I look for the pressure that gives TaNbW2 (F-43m) a density of 15.77 g/cm³, within 0.04 g/cm³. Method: PBE, run in CP2K 2026.2. Runs are possible at 0, 3, 6 and 12 GPa only.

Starting point 12 GPa. Result: 16.51 g/cm³. Current result: too high. Because pressure raises the density, the next setting is 6 GPa. It gives 16.15 g/cm³. A straight line through the last two runs reaches the target at about −0.3 GPa. The nearest setting available is 0 GPa, which gives 15.78 g/cm³. That meets the target of 15.77 g/cm³, and I end the search.

Below are all runs, in the order in which I ran them.

| pressure (GPa) | density (g/cm³) |
|---|---|
| 12 | 16.51 |
| 6 | 16.15 |
| 0 | 15.78 |